### Searching crystals that contain gallium for a target volume per atom

Among 13 crystals that contain gallium, we looked for a volume per atom of 33.47 Å³, within 0.90 Å³. The volume per atom was computed with PBE in the unnamed plane-wave code for one candidate at a time. For each candidate, the table gives the known mean atomic mass.

```
candidate  structure  mean atomic mass (u)
GaN               Cm                 41.87
GaSb3          Fm-3m                108.75
GaGeO4         P-6m2                 34.39
GaSb2Te2      P6/mmm                113.69
GaWTe3        P4/mmm                127.27
Ga4O3          Pm-3m                 46.70
Ga3C       ReO3 type                 55.29
AlGa2N3        I-4m2                 34.74
GaO         P6_3/mmc                 42.86
GaN            Pm-3n                 41.87
Ga3InAs2      P4/mmm                 78.97
GaInSe        P4/mmm                 87.84
Ga3Cl         P4/mmm                 61.15
```

Earlier results for crystals that contain gallium show that those with a higher mean atomic mass mostly have a larger volume per atom. We used this to guide the choice.

For GaGeO4, the first candidate, the volume per atom is 12.12 Å³. To raise the result, we chose GaSb2Te2, whose mean atomic mass is higher (113.69 u). This gives 33.57 Å³. The result is within the tolerance, so the search ends with this crystal after two runs.